Aim: find among 9 crystals that contain phosphorus one whose band gap is 0.414 eV, within 0.040 eV. Candidates are run one by one with PBEsol in GPAW. The geometries used here come from an earlier relaxation with PBE.

Below, for each candidate, is its mean atomic mass, which is known beforehand.

| candidate | structure | mean atomic mass (u) |
|---|---|---|
| Be3AlBi2P | P-6m2 | 71.9 |
| AlInAsP | Pmm2 | 61.9 |
| Ga2InP3 | R3 | 57.9 |
| AlInSbP | R3m | 73.6 |
| Al2GaP3 | P3m1 | 36.1 |
| Ga3AsP2 | P3m1 | 57.7 |
| In3SbAsP | Cm | 95.4 |
| Al6Sb3As2P | Cm | 59.0 |
| Zn3Cd3P4 | P-42m | 65.7 |

For crystals that contain phosphorus, earlier data show a smaller band gap mostly accompanying a higher mean atomic mass. That trend informs which candidate comes next.

We begin with In3SbAsP. Its band gap is calculated as 0.000 eV.

That is too low, so a crystal with a lower mean atomic mass is next: AlInSbP, whose mean atomic mass is 73.6 u. It gives 0.000 eV.

The value falls short, so we pick AlInAsP, with a lower mean atomic mass of 61.9 u. Result: 0.820 eV.

By a linear estimate the target sits at a mean atomic mass of about 67.7 u, so the next candidate is Zn3Cd3P4, with 65.7 u, the nearest of those left. Result: 0.000 eV.

Left the search there after four runs. On present results and the search rule, the wanted mean atomic mass lies between 61.9 u and 65.7 u, but no candidate left untried comes within those bounds. The nearest miss was AlInAsP at 0.820 eV.